For Ca2ZnO3 (Immm), which biaxial strain in the (001) plane gives a mean nearest-neighbour distance of 2.2690 Å within 0.0010 Å? Calculations with PBEsol in CP2K decide. Runs can be made only at 0, +1.2, +2.4 and +3.6 %.

Starting at +2.4 %: 2.2593 Å. It is known that stretching a crystal usually moves its atoms apart. With the value too low, the search moves to +3.6 %, which gives 2.2688 Å. This is within the tolerance, and the search ends.